# Which of the crystals that contain indium has the wanted mean nearest-neighbour distance: work so far

The question is which of 10 crystals that contain indium has a mean nearest-neighbour distance of 2.69 Å, within 0.02 Å. We calculate the mean nearest-neighbour distance with MACE-MPA-0+D3(BJ) in MACE, one candidate at a time.

The mean atomic mass is already known for each candidate and is listed in the table below.

```
candidate      structure  mean atomic mass (u)
Sc2GaInO6          P-6m2                 37.04
Sc8Al2GaInN12        P-1                 31.93
Lu2InSbO6             R3                 68.25
Ga2InAs3           I-4m2                 79.84
GaInTe2            P-6m2                109.94
Sc3GaIn2N6          C2/m                 43.19
Al3In3WO12            R3                 42.17
Al2In2PN3             Cm                 44.57
Zn2Al2GaInO8          Cm                 35.52
Al2GaIn5Sb2P6         Pm                 70.45
```

We let earlier results guide the search. For crystals that contain indium, those with a higher mean atomic mass have mostly shown a larger mean nearest-neighbour distance.

1. A first run for Al3In3WO12 yields 1.94 Å.
2. The result is below the target, which points to a crystal with a higher mean atomic mass. Next is Ga2InAs3 (79.84 u), giving 2.50 Å.
3. The target lies higher, so we went to a crystal with a higher mean atomic mass: GaInTe2, at 109.94 u, which gives 2.69 Å.

That matches the target of 2.69 Å within the tolerance, and the search ends after three runs.